Target: a Debye temperature of 621.87 K, within 9.00 K, from a pool of 9 crystals that contain cobalt. Each run covers one candidate, using r2SCAN in the unnamed code.

For guidance, the known mean atomic mass of every candidate is listed here.

```
candidate          mean atomic mass (u)
Co4W (I4/m)                        83.9
Al2CoNi (Heusler)                  42.9
GaCo (CsCl type)                   64.3
FeCo2Pb (Heusler)                  95.2
CoNiSn2 (P4/mmm)                   88.8
CoGe2 (I4/mcm)                     68.1
TiTaCo6 (P-6m2)                    72.8
TiNbCo6 (P-6m2)                    61.8
LiCo2Sn (Heusler)                  60.9
```

For crystals that contain cobalt, earlier results mostly pair a higher mean atomic mass with a lower Debye temperature. Candidates are picked with this in mind.

A first run on TiNbCo6 yields 548.34 K. With the result too low, we turn to LiCo2Sn, which has a lower mean atomic mass (60.9 u). Result: 446.15 K. The result of LiCo2Sn moved away from the target, against the rule of thumb, so mean atomic mass is not all that counts. The search continues. Since the result falls short, the next pick has a lower mean atomic mass: Al2CoNi at 42.9 u, yielding 627.12 K. Here the search ends, since this is the crystal that was looked for.